Let's find a crystal among 11 films with (100) faces whose ionisation energy is 6.6 eV, within 0.1 eV. We run GPAW with PBEsol on one candidate at a time.

From earlier calculations, we already know the mean nearest-neighbour distance of each candidate:

| candidate | crystal structure | film | mean nearest-neighbour distance (Å) |
|---|---|---|---|
| ZrGeO4(100) | I-4m2 | 3.8 Å | 1.8708 |
| In2Te5(100) | I4/m | 8.0 Å | 2.7640 |
| Al2InSbAs2(100) | Imm2 | 10.5 Å | 2.5140 |
| AgBiSCl2(100) | Cmcm | 4.0 Å | 2.5111 |
| MgGeO3(100) | C2/m | 21.3 Å | 1.8738 |
| In3SbAsP(100) | Imm2 | 10.9 Å | 2.6133 |
| AlGa4As5(100) | I-4 | 9.0 Å | 2.5066 |
| Si2CN4(100) | Aea2 | 11.0 Å | 1.4861 |
| GaIn2Sb3(100) | Imm2 | 4.5 Å | 2.6726 |
| TeSe5(100) | C2 | 15.8 Å | 2.4500 |
| NaLiGa2Te4(100) | I-4 | 6.8 Å | 2.6247 |

We can use a trend from earlier results: among films with (100) faces, when the mean nearest-neighbour distance goes up, the ionisation energy mostly goes down. So when the ionisation energy should be lower, we pick a candidate whose mean nearest-neighbour distance is larger.

1. The first candidate is In2Te5(100), which gives 5.4 eV.
2. With the value below the target, TeSe5(100) is tried next for its smaller mean nearest-neighbour distance of 2.4500 Å. The result is 5.5 eV.
3. As the result falls short of the target, MgGeO3(100), with a smaller mean nearest-neighbour distance of 1.8738 Å, is calculated next and gives 6.6 eV.

This is the crystal we were looking for, so the search ends here.